This page records a search for the pressure that brings the maximum zone-centre phonon frequency without LO shift of SrCl2 (fluorite) to 185.92 cm⁻¹ (tolerance 0.60 cm⁻¹), using PET-OMAD-S in UPET 0.3.1. I have 0, 0.5, 1 and 1.5 GPa to choose from when setting up runs, and nothing in between.

I began with 0 GPa and got 177.76 cm⁻¹. The next run uses 0.5 GPa and gives 181.95 cm⁻¹. I chose it because the first run, made at the extreme setting, gave a result that was too low, so only settings on one side were left. A straight line through the last two runs reaches the target at about 0.97 GPa. The nearest setting available is 1 GPa, which gives 186.06 cm⁻¹. This meets the target of 185.92 cm⁻¹ within the tolerance, and I stopped after three runs.